At what biaxial strain in the (001) plane does the density of MgSiN2 (I-42d) come to 3.173 g/cm³, within 0.004 g/cm³? The runs below, done with LAK in VASP, answer this. I should say that runs are possible at -2.4, -1.2, 0, +1.2 and +2.4 % and at nothing in between.

The first run, at 0 %, gave 3.149 g/cm³. Up to now the value is too low. It is known that stretching a crystal usually lowers its density. Following that, the search moves on to -2.4 %, where the result is 3.202 g/cm³. A linear estimate from the last two runs gives about -1.1 %. The next run was therefore at -1.2 %, the nearest available setting, with a result of 3.174 g/cm³. With 3.174 g/cm³ at -1.2 %, the target is met. In all, this took three runs.